The question addressed here is what pressure gives TlBiS2 (R-3m) a minimum direct gap of 0.45 eV, allowing a deviation of 0.01 eV. It is answered by calculations with PW91 in GPAW. The crystal structures used here had previously been relaxed with r2SCAN. The available settings are limited to 0, 1, 2 and 4 GPa.

At 0 GPa, the initial calculation yields 0.52 eV.

The value from the first run, taken at an end of the range, was too high. Since the search cannot go further in that direction, it proceeds to 1 GPa, where the value is 0.45 eV.

This result is close enough to the target, within the stated tolerance, and the search ends at this point.